**Target density of NiAuSn8 (C222): scan over biaxial strain in the (100) plane**

We searched for the biaxial strain in the (100) plane that brought the density of NiAuSn8 (C222) to 8.133 g/cm³, within 0.010 g/cm³, using SevenNet-l3i5 calculations in SevenNet. Runs were limited to -1.2, 0, +1.2 and +2.4 %, and the answer was sought among these settings only.

Starting at 0 %, the calculation returned 8.072 g/cm³. The value at that point was too low. Since stretching a crystal usually lowers its density, the next run used -1.2 %, which gave 8.134 g/cm³.

This was close enough to the target, and we stopped the search at that point. By interpolating between the runs, we estimated that exactly 8.133 g/cm³ lay at about -1.18 %.